## Adjusting the pressure to set the shortest interatomic distance of SrB3C3 (Pm-3n)

This search aims to find the pressure at which SrB3C3 (Pm-3n) attains a shortest interatomic distance of 1.707 Å, to within 0.001 Å, using PBE calculations in the unnamed code. Because the runs could be performed only at -2, -1, 0, 0.3, 0.7, 1.5, 3, 5, 7.5 and 10 GPa, the search for the wanted value is restricted to these settings.

The first run, at 0.7 GPa, gives 1.723 Å.

The value so far was too high. Because pressure usually brings the atoms closer together, the next run used 10 GPa, which gave 1.701 Å.

A straight line through the last two runs reaches the target at about 7.46 GPa. The nearest available setting is 7.5 GPa, which gives 1.707 Å.

That is close enough to the target of 1.707 Å, and the search is complete after three runs.